Selecting from crystals of space group Imm2 by degree of spin polarisation near the Fermi level

Question: which of 9 crystals of space group Imm2 has a degree of spin polarisation near the Fermi level of 20.29 %, within 2.00 %? The degree of spin polarisation near the Fermi level is calculated for one candidate at a time with PBE in GPAW. Earlier calculations give the following mean nearest-neighbour distance for the candidates.

| candidate | mean nearest-neighbour distance (Å) |
|---|---|
| FePdPt | 2.6945 |
| LaCeAl2Si2 | 2.7046 |
| CoIrRu | 2.6074 |
| FeNiPt | 2.5970 |
| FeCoPt | 2.5912 |
| CrFeTe2 | 2.6727 |
| TiVP2 | 2.4308 |
| TiNbVN3 | 2.1031 |
| Ce2Al2SiGe | 2.6960 |

Among crystals of space group Imm2, those with a larger mean nearest-neighbour distance have mostly had a higher degree of spin polarisation near the Fermi level in earlier results. The choice follows this trend.

Starting with FePdPt, the degree of spin polarisation near the Fermi level comes out as 38.16 %. A smaller mean nearest-neighbour distance should lower the result. Candidate FeCoPt (2.5912 Å) gives 69.38 %. Against the rule of thumb, FeCoPt lands further from the target. The mean nearest-neighbour distance alone does not decide the result. A smaller mean nearest-neighbour distance should lower the result. Candidate TiNbVN3 (2.1031 Å) gives 14.31 %. Since the value is below the target, TiVP2 follows, with its larger mean nearest-neighbour distance of 2.4308 Å. It gives 18.72 %. The target was 20.29 %, and this crystal meets it. Search stopped after four runs.